Runs with LDA in GPAW determine at which strain along [1-100] under uniaxial stress the density of MoC (WC type) comes to 9.06 g/cm³, within 0.01 g/cm³. No settings other than -2, -1, 0, +1 and +2 % are available for runs.

The first run, at +2 %, gives 8.90 g/cm³. The current value is too low. It is known that stretching a crystal usually lowers its density. The next setting is therefore +1 %, giving 8.96 g/cm³.

Taking the last two runs as a straight line, the target falls at about -0.7 %. The closest setting available, -1 %, yields 9.07 g/cm³. This is within the tolerance. The search is complete after three runs.

For reference, the complete sequence of runs is tabulated below.

\begin{tabular}{lr}
\hline
strain (\%) & density (g/cm³) \\
\hline
2 & 8.90 \\
1 & 8.96 \\
-1 & 9.07 \\
\hline
\end{tabular}